Question: which of 8 crystals of three elements reaches a volume per atom of 14.485 Å³, within 0.300 Å³? I compute candidates one by one using MACE-MPA-0+D3(BJ) in MACE.

For guidance, here is the mean atomic mass of each candidate, known beforehand.

| candidate | mean atomic mass (u) |
|---|---|
| HfNCl (R-3m) | 76.0 |
| Ca2TeSe (R-3m) | 71.7 |
| ZnSnO2 (P2_1/m) | 54.0 |
| ZrSi2N4 (P2_1/m) | 29.1 |
| Lu2MgO4 (I4/mmm) | 62.6 |
| Hf3SiO8 (P-43m) | 57.6 |
| YSbO4 (P2/c) | 45.8 |
| Mg3ZnO4 (R-3m) | 25.3 |

I rely on a trend from earlier results for crystals of three elements: those whose mean atomic mass is higher mostly have a volume per atom that is larger.

My first run is for ZrSi2N4. The volume per atom is 12.346 Å³.

Below the target, so the next candidate should have a higher mean atomic mass. YSbO4, at 45.8 u, gives 12.832 Å³.

That is too low, so I turn to a crystal with a higher mean atomic mass: ZnSnO2, at 54.0 u. It gives 14.475 Å³.

This crystal meets the target, which ends the search after three runs.